Using PET-OMAD-S in UPET, I searched 11 crystals of space group I-4m2 for an elastic constant C13 of 45 GPa, within 3 GPa, one calculation at a time.

Earlier calculations already give the volume per atom of each candidate, and I have collected them in the table below.

| candidate | volume per atom (Å³) |
|---|---|
| Al2InSbP2 | 24.7 |
| AlIn6N7 | 14.7 |
| Ga2InSb2As | 28.4 |
| Si5C | 16.3 |
| BeCd2Se3 | 24.0 |
| NbGeO4 | 12.2 |
| Al2GaN3 | 10.8 |
| Ga2BP3 | 16.9 |
| Ga3SbAs2 | 24.6 |
| YSc2InN4 | 12.3 |
| GaIn4As5 | 27.1 |

For crystals of space group I-4m2, earlier results show a clear tendency: a larger volume per atom mostly comes with a lower elastic constant C13. I let this guide the choice. I started with BeCd2Se3, which gives 50 GPa. The result is above the target, so I picked Al2InSbP2, whose volume per atom is larger at 24.7 Å³. It gives 51 GPa. With Al2InSbP2, the value went the wrong way despite the rule of thumb. Clearly the volume per atom is not the whole story, and the search continues. Since the value is too high, I chose GaIn4As5, with a volume per atom of 27.1 Å³, which is larger. The result is 43 GPa. This crystal fits the target of 45 GPa, and I stopped there after three runs.